At which strain along [11-20] under uniaxial stress does the volume per atom of Pb7Se3S4 (R-3m) reach 28.20 Å³, within 0.01 Å³? I answer this question with calculations using SevenNet-0 in SevenNet 0.13.0. The available data are limited to the settings -3, -2, -1 and 0 %.

At −1 %, the starting point, the result is 28.29 Å³. It is known that stretching a crystal usually gives it more volume. With the current value too high, this points me towards −3 %, where the result is 28.10 Å³. Drawing a straight line through the two most recent points, I expect the target at about −1.9 %. The nearest setting I can use is −2 %, giving 28.20 Å³. This meets the target of 28.20 Å³ within the tolerance, which concludes the search.